We looked for the biaxial strain in the (100) plane at which VWGe4 (C2/m) has a volume per atom of 14.34 Å³, to within 0.03 Å³, using r2SCAN in VASP 6.6.1. Only the settings -2.4, -1.6, -0.8 and 0 % were available for the runs.

We started at 0 %, which gave 14.77 Å³. Because stretching a crystal usually gives it more volume and the last result was too high, the next setting followed directly: -0.8 %. Its run gave 14.59 Å³. A linear estimate from the last two runs gave about -1.91 %. At -1.6 %, the nearest available setting, the result was 14.41 Å³. The direction was right, but the step fell short. We went further, to -2.4 %, and got 14.24 Å³. The search ended without a match. The target of 14.34 Å³ lay between the results for -2.4 % and -1.6 %, which are adjacent settings, yet both missed the tolerance. -1.6 % came closest at 14.41 Å³. Linear interpolation put the target at about -1.93 %.